Among 15 crystals that contain cobalt, we look for a density of 3.19 g/cm³, to within 0.30 g/cm³, running PBE in the unnamed code for one candidate after another.

Listed below: the known mean atomic mass of all candidates.

| candidate | structure | mean atomic mass (u) |
|---|---|---|
| Co2Ni2SiGe3 | Pm | 60.2 |
| GaCo | CsCl type | 64.3 |
| FeCoNi4B6 | Cm | 34.5 |
| TiCo3Rh3W | P-4m2 | 89.7 |
| TaCo2O4 | Imma | 51.8 |
| AlCo | CsCl type | 43.0 |
| Co2Si | antifluorite | 48.7 |
| TiCo2Bi | Heusler | 93.7 |
| ZrCoF6 | Fm-3m | 33.0 |
| Li2TiCoO4 | P1 | 23.1 |
| Co5Pd3Si2Ge2 | Pmm2 | 67.9 |
| MnCo | C2/m | 56.9 |
| MnFe4Co6Ni5 | Fmmm | 57.8 |
| CoIrSiGe | P2_1 | 88.0 |
| FeCoNiPt | R3m | 92.1 |

The choice is guided by earlier results for crystals that contain cobalt: where the mean atomic mass is higher, the density is mostly higher too.

1. With FeCoNiPt as the starting point, the result is 12.08 g/cm³.
2. Since the result exceeds the target, ZrCoF6 follows, with a lower mean atomic mass of 33.0 u, and yields 3.26 g/cm³.

The search ends here, after two runs: this crystal meets the target, 3.19 g/cm³.